Dependence of the phonon-limited hole mobility at 300 K of AlInAs2 (R3m) on biaxial strain in the (0001) plane

A search was made for the biaxial strain in the (0001) plane that brought the phonon-limited hole mobility at 300 K of AlInAs2 (R3m) to 255.6 cm²/(V s), within 5.0 cm²/(V s), using calculations with PBEsol in Quantum ESPRESSO. For the mobility, the bands were fitted to HSE06 in VASP, and the electron–phonon couplings come from a GGA in Quantum ESPRESSO. The calculations were restricted to -1, 0, +1 and +2 %, and no other settings were available.

A first calculation was carried out at 0 % and gave 242.3 cm²/(V s). This was lower than the target. A single result did not show in which direction to move, so the calculation was repeated at -1 %, which gave 255.2 cm²/(V s). This value satisfied the tolerance set for the target, and the search finished after two runs in total.